At which biaxial strain in the (001) plane does the mean nearest-neighbour distance of AlIn4As4P (Cm) come to 2.532 Å, within 0.001 Å? This is answered with calculations in VASP, using PBEsol. Calculations are available only at -1, 0, +1 and +2 %.

At 0 %, the first run gives 2.541 Å.

The current value is too high. From physics, stretching a crystal usually moves its atoms apart. The search therefore moves to -1 %. This run gives 2.532 Å.

The result lies within the tolerance. The search took two runs in total.